A screen of crystals of space group C2 by band gap

The runs below search 11 crystals of space group C2 for one whose band gap is 6.110 eV, allowing 0.100 eV either way. Each run covers one candidate and uses HSE06 in VASP 6.6.1. The geometries were not relaxed with the method used for the values here, but with r2SCAN. For every candidate, the mean atomic mass is already known. It is given in the following table.

| candidate | mean atomic mass (u) |
|---|---|
| MgZn3Te2Se2 | 79.2 |
| CuAsN2 | 41.6 |
| Li7Mn4RhO12 | 23.5 |
| Mg3ZnSe2S2 | 45.0 |
| YScN2 | 40.5 |
| TiSi2O6 | 22.2 |
| TiSn3Se2S6 | 62.9 |
| Zr3HfSe7S | 86.4 |
| Cd4GeSn3As8 | 92.4 |
| Si3Ge5Sn2C10 | 40.2 |
| Zr3HfSe2S6 | 66.9 |

Among crystals of space group C2, earlier results suggest that the band gap mostly falls as the mean atomic mass rises. The search uses this to choose the next candidate.

For the first candidate, Li7Mn4RhO12, the calculation gives 2.078 eV.

To bring the result up, the search picks a crystal with a lower mean atomic mass: TiSi2O6 (22.2 u). It gives 6.072 eV.

This is the crystal that was looked for, found after two runs.